The pressure needed for a given lattice parameter c of Mg3Cd3Sb4 (P-42m)

For Mg3Cd3Sb4 (P-42m), the question is which pressure gives a lattice parameter c of 6.25 Å, with a tolerance of 0.01 Å. The runs use PBEsol in GPAW. Calculations are available only at 0, 1.5, 3 and 6 GPa.

The search begins at 3 GPa, which gives 6.38 Å. The value found up to this point is too high. Pressure usually shortens the lattice parameters, so the search moves to 6 GPa, where the result is 6.26 Å. The result is within the tolerance, and with that the search is complete after two runs.